Among 16 crystals that contain carbon, we want one whose estimated Vickers hardness is 7 GPa, within 1 GPa. The estimated Vickers hardness comes from PET-OMAD-S calculations in UPET, one crystal at a time.

For each candidate, the bulk modulus is known from earlier work. Here are the values.

```
candidate        bulk modulus (GPa)
Si4Ge3C (P-43m)                  99
Si5GeC2 (P-42m)                 127
Ge11C3 (Cm)                      95
Si7SnC8 (Pm)                    201
Si3Ge7C2 (Cm)                    92
GeC7 (P-43m)                    323
Si7C3 (Imm2)                    138
Si2CN4 (P2_1/m)                 261
Si5C3 (P-43m)                   159
Si4GeSnC4 (Cm)                  158
Si3SnC4 (R3m)                   185
Si5C (P3m1)                     104
SiGe4SnC6 (Cm)                  172
Si8GeC7 (Pm)                    184
Si7GeC8 (Pm)                    209
Si4GeSn2C5 (Cm)                 151
```

Which candidate comes next? For crystals that contain carbon, earlier results help. A higher bulk modulus there mostly means a higher estimated Vickers hardness. First we calculate GeC7. Its estimated Vickers hardness is 45 GPa. Too high. We move to a lower bulk modulus and choose Ge11C3, whose bulk modulus is 95 GPa. The result is 9 GPa. This is too high. So we pick a crystal with a lower bulk modulus: Si3Ge7C2, with 92 GPa. It gives 8 GPa. For Si3Ge7C2 we get 8 GPa. This is close enough to 7 GPa, so we stop here.